### Matching the mean nearest-neighbour distance of Cd3Hg2Te3S2 (Cm) to a target through the biaxial strain in the (001) plane

Using LAMMPS and Stillinger-Weber, we sought the biaxial strain in the (001) plane at which the mean nearest-neighbour distance of Cd3Hg2Te3S2 (Cm) comes to 2.611 Å, with a tolerance of 0.002 Å. No setting other than -3, -1.5, 0, +1.5 and +3 % can be run.

At 0 %, the starting value is 2.632 Å. With the value too high and given that stretching a crystal usually moves its atoms apart, the search continues at -3 %: 2.611 Å. That is within tolerance, so no further run is needed. The search took two runs.